## Selecting crystals of space group R-3m by their shear modulus

The aim was to find which of 10 crystals of space group R-3m has a shear modulus of 46.21 GPa, within 4.00 GPa. Candidates were calculated one after another using MACE-MPA-0 in MACE 0.3.16.

Earlier calculations provide the mean nearest-neighbour distance for every candidate. These values are given in the following table.

| candidate | mean nearest-neighbour distance (Å) |
|---|---|
| Hf2Al3Ir | 2.73 |
| Ti2MnB6 | 1.92 |
| CoNi2IrSi8 | 2.34 |
| Fe3Bi3S8 | 2.41 |
| RbKSn2O3 | 2.38 |
| TiMoN2 | 2.13 |
| LaYSb2 | 3.17 |
| AlGa2In2N5 | 2.17 |
| Ge5SnN8 | 1.97 |
| Nb2BO | 2.26 |

Earlier results for crystals of space group R-3m show that those with a larger mean nearest-neighbour distance mostly have a lower shear modulus. This trend guides the choice of candidates.

The first candidate was Ge5SnN8, with a shear modulus of 128.33 GPa.

Since the value was above the target, we chose a crystal with a larger mean nearest-neighbour distance. The choice was Fe3Bi3S8, at 2.41 Å, which gave 24.91 GPa.

The last two results define a straight line that reaches the target at a mean nearest-neighbour distance of about 2.32 Å. The nearest remaining candidate, CoNi2IrSi8 with 2.34 Å, gave 47.61 GPa.

It is therefore the crystal that was looked for. The search required three runs.